The task: find one of 9 films that contain oxygen whose ionisation energy is 7.358 eV, within 0.070 eV. We calculate candidates one by one with r2SCAN+rVV10 in the unnamed plane-wave code. r2SCAN provides the relaxed structures. The calculations here start from them.

Earlier work gives us the band gap for all candidates. The table collects them.

```
candidate	crystal structure	film	band gap (eV)
NbVO4(110)	I4_1md	9.4 Å	0.43
NbNiO4(001)	P2/c	5.0 Å	0.57
TaCrO4(110)	I4_1md	4.6 Å	1.80
CdHClO(11-20)	P6_3mc	9.1 Å	3.47
PbSO3(010)	P2_1/m	8.0 Å	2.85
CrIn2TeO8(010)	Cmmm	6.9 Å	0.38
TaVO5(010)	P2_1/m	3.7 Å	2.27
Ba2FeBiO6(110)	Fm-3m	8.7 Å	0.99
AlGaO3(010)	Cc	11.2 Å	3.64
```

Earlier results for films that contain oxygen show that those with a larger band gap mostly have a higher ionisation energy. We use this to guide the choice.

The search begins with Ba2FeBiO6(110), at an ionisation energy of 5.123 eV. The result lies below the target. The next candidate needs a larger band gap. We take AlGaO3(010) (3.64 eV) and get 7.400 eV. This is within the tolerance of the target, and the search stops after two runs.